## Search among sheets that contain calcium for a prescribed electron affinity

Among 10 sheets that contain calcium, a crystal with an electron affinity of 4.42 eV, within 0.10 eV, was sought. The electron affinity was calculated for one candidate at a time with HSE06@PBE in GPAW. Structural relaxation was carried out beforehand with PBE+D3(BJ).

The table below lists the band gap of each candidate as known from earlier calculations.

| candidate | form | band gap (eV) |
|---|---|---|
| CaBiS2F | single layer | 1.15 |
| CaCl2 | parallel, Cl over a deeper Cl | 7.24 |
| CaCdCl4 | single layer | 5.46 |
| CaHBr | 2 layers | 5.53 |
| CaCdH4O4 | 3 layers | 4.33 |
| CaCdBr4 | 3 layers | 4.28 |
| CaAsTe3 | 2 layers | 1.41 |
| CaH2O2 | 2 layers | 5.35 |
| CaMgCl4 | 2 layers | 6.85 |
| CaPb3I8 | 2 layers | 3.40 |

Earlier results for sheets that contain calcium show that those with a larger band gap mostly have a smaller electron affinity. This trend guided the choice of candidates.

The search starts with CaCdBr4, which gives 3.85 eV.

This is below the target, so a crystal with a smaller band gap was chosen next: CaPb3I8, whose band gap is 3.40 eV. It gives 3.38 eV.

Against the rule of thumb, CaPb3I8 lies further from the target. Other factors than the band gap evidently matter. The search continues. Since the value falls short of the target, CaAsTe3 was taken next because of its smaller band gap of 1.41 eV. The result is 4.49 eV.

With this result within the tolerance, the search is complete. It required three runs.